For Ge2N2O (Cmc2_1), the share of Ge replaced by Ti is varied until the lattice parameter c reaches 5.200 Å within 0.010 Å, with each run calculated by r2SCAN in the unnamed code. The choice is limited to 0, 25, 50, 75 and 100 %, because runs were possible only at these settings.

Starting at 100 % gives a value of 5.418 Å. With the first run at the limit of the range and its value too high, only the settings on the far side were left to try. 75 % came next and gave 5.340 Å.

A linear estimate from the last two runs puts the target at about 30 %, so the next run is at 25 %, the nearest setting available. It gives 5.206 Å. The result lies close enough to 5.200 Å to count as a match, and the search stopped here.

The complete set of runs, in the order in which they were made, is shown in the table below.

| share replaced (%) | c (Å) |
|---|---|
| 100 | 5.418 |
| 75 | 5.340 |
| 25 | 5.206 |